# Crystals of space group Fm-3m that contain fluorine screened for a given maximum zone-centre phonon frequency without LO shift

The task was to find which of 10 crystals of space group Fm-3m that contain fluorine had a maximum zone-centre phonon frequency without LO shift of 560 cm⁻¹, within 5 cm⁻¹. The maximum zone-centre phonon frequency without LO shift was calculated with PBEsol in GPAW for one candidate at a time.

Earlier calculations had given the mean nearest-neighbour distance for every candidate. The values were as follows.

| candidate | mean nearest-neighbour distance (Å) |
|---|---|
| KNa2TlF6 | 2.3931 |
| Cs2NaAgF6 | 2.3224 |
| Cs2NaInF6 | 2.3266 |
| Cs2NaFeF6 | 2.2331 |
| Cs2NaBiF6 | 2.4597 |
| BaMnF6 | 1.9096 |
| Cs2CuBiF6 | 2.4092 |
| Cs2NaAlF6 | 2.1485 |
| Rb2NaAlF6 | 2.1061 |
| In2SnF6 | 2.2157 |

Earlier results for crystals of space group Fm-3m that contain fluorine showed that those with a larger mean nearest-neighbour distance mostly had a lower maximum zone-centre phonon frequency without LO shift, and this guided the choice of candidates.

We started with Cs2NaAlF6, which gave 531 cm⁻¹. Since the value was too low, the next candidate had a smaller mean nearest-neighbour distance. This was Rb2NaAlF6, with a mean nearest-neighbour distance of 2.1061 Å, and it gave 561 cm⁻¹. With this result close enough to 560 cm⁻¹, the search among the crystals was complete.